Target: lattice parameter a of PbS (CsCl type) equal to 3.595 Å (tolerance 0.006 Å). Varied: pressure. Method: vdW-DF3-opt1, Quantum ESPRESSO 7.5. No runs are provided outside the set 0, 1.5, 3 and 6 GPa.

Starting value: 3.607 Å at 0 GPa. The current value is too high. Since pressure usually shortens the lattice parameters, the next setting is 3 GPa, which gives 3.555 Å. The results at 0 GPa and 3 GPa enclose the target. A run at 1.5 GPa, between the two, gives 3.579 Å. Result: no setting within the tolerance. Neighbouring settings 0 GPa and 1.5 GPa give values on either side of 3.595 Å. The nearer one is 0 GPa, at 3.607 Å. Interpolating linearly, 3.595 Å would be reached at about 0.6 GPa.

All runs, in chronological order:

```
pressure (GPa)  a (Å)
0               3.607
3               3.555
1.5             3.579
```